### Which of the crystals of space group P3m1 that contain sulfur has the wanted band gap

Which of 11 crystals of space group P3m1 that contain sulfur has a band gap of 3.3 eV, within 0.1 eV? I calculated the band gap for one candidate at a time, using PBE0 in VASP. Structure relaxation was done earlier, with PBE.

Each candidate's mean atomic mass is known beforehand and listed here.

| candidate | mean atomic mass (u) |
|---|---|
| Mg2SeS | 39.91 |
| CdPbSeS | 107.66 |
| Hg4TeSe2S | 140.00 |
| MgCd3Te2S2 | 85.11 |
| Zn4TeSe2S | 72.39 |
| MnCd4S5 | 66.49 |
| MgHg3Te2S2 | 118.17 |
| NaLiS2 | 23.51 |
| MgCd3Se2S2 | 72.95 |
| MgZn3Se2S2 | 55.31 |
| MgZn3Te2S2 | 67.47 |

Earlier results for crystals of space group P3m1 that contain sulfur point to a rule that holds for most of them: a higher mean atomic mass goes with a smaller band gap. The candidates were picked on that basis.

I started with MgHg3Te2S2. Its band gap comes out as 0.7 eV.

Since the value is too low, the next choice is Mg2SeS, whose mean atomic mass is lower at 39.91 u. The result is 4.4 eV.

A straight line through the last two results puts the target at a mean atomic mass of about 63.18 u. Of those left, MnCd4S5 comes nearest (66.49 u), and it gives 2.4 eV.

The linear estimate from the last two results is a mean atomic mass of about 54.53 u. The closest remaining candidate is MgZn3Se2S2, at 55.31 u, giving 3.3 eV.

This is the crystal I was looking for, so the search ends here.